The question here is the pressure at which Co3Ni3Cu2 (R-3m) attains a maximum atomic spin moment of 1.82 μB, within 0.01 μB, and it is answered by calculations with PBE in VASP. Runs could be performed at 0, 5, 10 and 20 GPa and at no other settings.

Starting at 0 GPa, the value obtained is 1.85 μB. With the first run placed at the extreme end of the range and its result too high, the search could only move in one direction. 5 GPa was therefore tried next, giving 1.82 μB. The result falls within the tolerance, which concluded the search.